The strain along [001] under uniaxial stress is sought at which SrTiO3 (Amm2) has a band gap of 2.09 eV (tolerance 0.02 eV). Runs are done with PBE in VASP. Runs can only be made at the following settings: -3, -1.5, 0, +1.5 and +3 %.

A first run at −1.5 % gives a value of 1.95 eV. Too low. With one point the trend is unknown, so +1.5 % is tried next, giving 2.10 eV.

This is within tolerance of the target, and the search ends. From the runs, the setting for exactly 2.09 eV is estimated by interpolation at about +1.30 %.